At which biaxial strain in its plane does the minimum direct gap of GaSe (single layer) reach 2.37 eV, within 0.05 eV? We answer this with revPBE calculations in PySCF. The crystal structures come from a prior relaxation with PBEsol. Our setup supports runs at -2, -1, 0, +1 and +2 % only.

We start at -1 % and obtain 2.59 eV. This is too high, and one run does not show which way to move, so the second run goes to -2 %. It gives 2.82 eV. The last two runs, joined by a straight line, point to roughly 0.0 %. At 0 %, the nearest available setting, the result is 2.34 eV. This lies within the tolerance of the target, so the search ends here.